## Finding the biaxial strain in the (001) plane that gives ZrCS (C2/m) the wanted mean nearest-neighbour distance

So, for ZrCS (C2/m), we're looking for the biaxial strain in the (001) plane where the mean nearest-neighbour distance comes out at 1.9193 Å, within 0.0007 Å. Each run is a PBE calculation in GPAW. Here the choice is fixed in advance: a run is possible at -2, -1, 0, +1 and +2 % and at no other setting.

Starting with +2 %, the result is 1.9262 Å.

With the value too high, and given that stretching a crystal usually moves its atoms apart, the next setting to try is +1 %. It gives 1.9228 Å.

Put a straight line through the last two results and it crosses the target around 0.0 %. The closest setting on offer is 0 %, which gives 1.9194 Å.

Close enough to 1.9193 Å, and the search ends after three runs.